# Tuning the maximum zone-centre phonon frequency without LO shift of SnAs (rock salt) through the pressure

The aim of this part of the work was to locate the pressure for which the maximum zone-centre phonon frequency without LO shift of SnAs (rock salt) equals 106.6 cm⁻¹ within a tolerance of 1.0 cm⁻¹. The calculations were carried out with PBEsol in VASP 6.6.1. Since runs are possible only at 0, 1, 2, 3 and 4 GPa, the answer is restricted to these values.

The first calculation, at 0 GPa, gives 95.0 cm⁻¹. With the first run at the edge of the range giving too low a value, the search could continue in one direction only, and the run at 1 GPa then gave 101.3 cm⁻¹.

The straight line defined by the last two results crosses the target at approximately 1.8 GPa, so the next run was made at 2 GPa, the nearest available setting. It yields 107.3 cm⁻¹. The result is thus within the tolerance, and the search concluded after three runs in total.